Our aim is to find the biaxial strain in the (010) plane at which NbRuO4 (Cmmm) has a volume per atom of 10.95 Å³, within 0.02 Å³. To this end we carry out a series of PBEsol calculations in VASP. We should keep in mind that runs are possible only at -1, -0.5, 0, +0.5 and +1 %.

We begin at 0 %, where the calculation yields 11.03 Å³.
To correct a value that is too high, we use the fact that stretching a crystal usually gives it more volume. It points to -0.5 % as the next setting, for which we find 10.95 Å³.
The run at -0.5 % gives 10.95 Å³, which meets the target, so we stop here after two runs.